Among 13 films with (010) faces that contain nitrogen, we looked for one with a band gap of 3.91 eV, within 0.10 eV. The band gap was calculated with r2SCAN in the unnamed code, candidate by candidate.

Earlier calculations gave the mean nearest-neighbour distance of each candidate. The table lists them.

```
candidate          crystal structure                    film  mean nearest-neighbour distance (Å)
Co2NF(010)                      C2/m                   5.7 Å                                1.845
CdSiN2(010)                   Pna2_1                   6.7 Å                                1.814
Y2Sc3In5N10(010)                   –   8 Å, Y at the surface                                2.215
TiNb2N3(010)                    Cmcm                   7.6 Å                                2.122
YGaIn2N4(010)                     Cm                   7.1 Å                                2.012
YSc3In3Bi2N9(010)                  –  7 Å, Bi at the surface                                2.271
AlGa4InN6(010)                    Cm                   9.8 Å                                1.901
SrN6(010)                       Fddd                   8.6 Å                                1.377
CdGeN2(010)                   Pna2_1                   6.9 Å                                1.902
Y2ScGaN4(010)                     Cm                   6.5 Å                                2.014
HfTiNbN3(010)                   Imm2                   8.7 Å                                2.142
Si2N2O(010)                   Cmc2_1                  11.0 Å                                1.646
TiNbCN(010)                     C2/m                   6.1 Å                                2.044
```

Earlier results for films with (010) faces that contain nitrogen showed a pattern. Those with a larger mean nearest-neighbour distance mostly had a smaller band gap. This guided the choice.

A first calculation on Y2ScGaN4(010) gave a band gap of 1.49 eV. That was too low. So a crystal with a smaller mean nearest-neighbour distance came next: Si2N2O(010), with 1.646 Å. It gave 3.70 eV. The value fell short, so we moved to a smaller mean nearest-neighbour distance. SrN6(010), at 1.377 Å, gave 3.93 eV. This was the one. It met the target of 3.91 eV, and the search ended after three runs.